### The strain along [110] under uniaxial stress that gives FeNi3 (Cu3Au type) a chosen mean nearest-neighbour distance

At what strain along [110] under uniaxial stress does the mean nearest-neighbour distance of FeNi3 (Cu3Au type) come to 2.4369 Å, within a tolerance of 0.0040 Å? Calculations with r2SCAN in the unnamed plane-wave code are used to find out. Calculations for this entry are available only at -3, -2, -1 and 0 %.

A first calculation at 0 % returns 2.4848 Å.

Given that stretching a crystal usually moves its atoms apart, a result that is too high calls for a move toward −2 %. The run there gives 2.4351 Å.

This result lies within the tolerance, and the search ends.

Between the runs, the value should pass through exactly 2.4369 Å at about −1.93 %.